Selection of films that contain molybdenum by density of states near the Fermi level

The question was which of 13 films that contain molybdenum had a density of states near the Fermi level of 0.778 states/eV per atom, within 0.020 states/eV per atom. It was answered by PBE calculations in VASP, one candidate after another.

For each candidate, the mean nearest-neighbour distance from earlier calculations is given here.

| candidate | crystal structure | film | mean nearest-neighbour distance (Å) |
|---|---|---|---|
| Mo2C(010) | Pbcn | 6.1 Å | 2.075 |
| CoMoSi(110) | half-Heusler | 3.9 Å | 2.269 |
| MoAs(100) | Pnma | 9.1 Å | 2.550 |
| HfMoN2(11-20) | P-6m2 | 4.5 Å | 2.047 |
| TaMoO4(001) | P2_1/c | 5.0 Å | 1.923 |
| CoNiMoSi6(100) | I4mm | 7.3 Å | 2.344 |
| Ni3Mo(100) | Pmmn | 4.2 Å | 2.416 |
| HfMoCN(11-20) | P3m1 | 4.5 Å | 2.084 |
| WMoSi2As2(100) | – | 8 Å, As at the surface | 2.629 |
| ZrMoN2(11-20) | P-6m2 | 4.5 Å | 2.054 |
| NbW2Mo3(010) | Cmm2 | 9.0 Å | 2.697 |
| WMo(100) | Cmmm | 7.9 Å | 2.666 |
| MoN(11-20) | WC type | 4.3 Å | 2.091 |

Candidates were chosen using a trend seen in earlier results for films that contain molybdenum, where a larger mean nearest-neighbour distance mostly came with a higher density of states near the Fermi level. First, CoMoSi(110) was calculated, giving 1.130 states/eV per atom. Being too high, this pointed to a crystal with a smaller mean nearest-neighbour distance. The choice was TaMoO4(001), with 1.923 Å, and it gave 0.532 states/eV per atom. A linear estimate from the last two results placed the target near a mean nearest-neighbour distance of 2.065 Å. The closest remaining candidate was Mo2C(010), at 2.075 Å, which gave 0.781 states/eV per atom. This crystal met the target of 0.778 states/eV per atom and was therefore the one sought.